## Crystals of space group P4/mmm that contain carbon screened for a target density of states near the Fermi level

This entry records the search for a crystal, among 17 crystals of space group P4/mmm that contain carbon, with a density of states near the Fermi level of 0.348 states/eV per atom, within 0.020 states/eV per atom. The density of states near the Fermi level is calculated with r2SCAN in VASP, one candidate at a time.

The table below shows the mean nearest-neighbour distance of each candidate, as obtained in earlier calculations.

```
candidate	mean nearest-neighbour distance (Å)
NbMoCN	2.1845
Ti3GeSnC3	2.2669
ZrNbCN	2.2607
TaRuCN	2.1725
MgAlHC	2.1307
HfNbC2	2.2783
YMg2SbC	2.4568
HfTaC2	2.2641
LaNbC2	2.4589
ZrTaC2	2.2794
Ta2Nb2CN3	2.2106
TiNbC2	2.2107
Hf2CN	2.2846
ZrAlC2	2.2215
ZrNbC2	2.2895
Ca2YPC	2.6059
Zr2BC	2.3999
```

Previous results for crystals of space group P4/mmm that contain carbon suggest that the density of states near the Fermi level is mostly lower when the mean nearest-neighbour distance is larger, and the candidates are chosen accordingly.

The initial calculation, for Ta2Nb2CN3, returns 0.455 states/eV per atom. Too high, so ZrNbC2 is tried next, with a larger mean nearest-neighbour distance of 2.2895 Å. Its result is 0.298 states/eV per atom. From the last two results, a linear estimate suggests a mean nearest-neighbour distance of about 2.2644 Å. The nearest candidate still available is HfTaC2, with a mean nearest-neighbour distance of 2.2641 Å. It returns 0.251 states/eV per atom. The result for HfTaC2 runs against the expected trend, moving away from the target. The mean nearest-neighbour distance therefore offers only partial guidance, and the search continues. With the value too low, ZrAlC2 is chosen next for its smaller mean nearest-neighbour distance of 2.2215 Å. The calculation returns 0.589 states/eV per atom. The straight line defined by the last two results meets the target at a mean nearest-neighbour distance of approximately 2.2519 Å. The next calculation is therefore for ZrNbCN, whose mean nearest-neighbour distance of 2.2607 Å is the closest available, and it gives 0.363 states/eV per atom. The deviation from the target is within the tolerance, which identifies this crystal as the one sought.